# Adjusting pressure to reach a given lattice parameter a in Hf2GeSnO8 (Cmm2)

This search finds the pressure for which Hf2GeSnO8 (Cmm2) reaches a lattice parameter a of 6.6240 Å, with a tolerance of 0.0050 Å. Runs use PET-OMat-S in UPET 0.3.1. Calculations can be set up at 0, 2, 4, 6 and 8 GPa and at no other settings.

A first calculation at 0 GPa yields 6.7232 Å. Pressure usually shortens the lattice parameters. As the value is too high, 2 GPa is the next setting to try. It gives 6.6954 Å. From a straight line through the last two points, the target lies near 7.1 GPa. At 8 GPa, the nearest setting, the result is 6.6208 Å. That meets the target within the tolerance. The search stops here after three runs.

All runs are collected in the following table in the order of execution.

```
pressure (GPa)   a (Å)
0               6.7232
2               6.6954
8               6.6208
```